### Finding the biaxial strain in the (001) plane that sets the density of TaAlO4 (C2/m)

Calculations with PBE in CP2K 2026.2 are used to locate the biaxial strain in the (001) plane at which the density of TaAlO4 (C2/m) equals 6.515 g/cm³ to within 0.020 g/cm³. Runs are available only at -3.6, -2.4, -1.2 and 0 %.

The first run, at 0 %, gives 6.291 g/cm³. The result so far is too low. Since stretching a crystal usually lowers its density, the next run uses −1.2 %, which gives 6.397 g/cm³. A straight line through the last two runs reaches the target at about −2.5 %. The nearest available setting, −2.4 %, gives 6.501 g/cm³. This meets the target of 6.515 g/cm³ within the allowed deviation. No further runs are needed.